Effect of strain along [0001] under uniaxial stress on the volume per atom of GeBi2Te4 (R-3m)

Calculations with rVV10 in the unnamed code locate the strain along [0001] under uniaxial stress that brings the volume per atom of GeBi2Te4 (R-3m) to 33.70 Å³, within 0.01 Å³. Values exist only at -1.5, -1, -0.5 and 0 %, with no intermediate settings.

Run one, at 0 %, gives 33.92 Å³. It is known that stretching a crystal usually gives it more volume. As the value obtained so far is too high, −1 % is chosen next and yields 33.75 Å³. By a straight line through the two latest runs, the target lies at about −1.29 %, so −1.5 % is next, giving 33.70 Å³. This meets the target within the tolerance and concludes the search.